Search for the biaxial strain in the (0001) plane that brings the mean nearest-neighbour distance of SiGeN2 (R3m) to 1.8068 Å, within 0.0010 Å, using MACE-MPA-0+D3(BJ) calculations in MACE. The available settings are -2, -1, 0, +1 and +2 %. No runs are possible between or beyond them.

Starting at 0 % gives 1.8107 Å. The result is too high, and stretching a crystal usually moves its atoms apart. Moved to -1 % accordingly, which gives 1.8045 Å. Result: no setting found. -1 % and 0 % bracket the target of 1.8068 Å but both miss it by more than the tolerance, and no setting lies between them. Best is -1 % (1.8045 Å). Linear estimate for the target: about -0.6 %.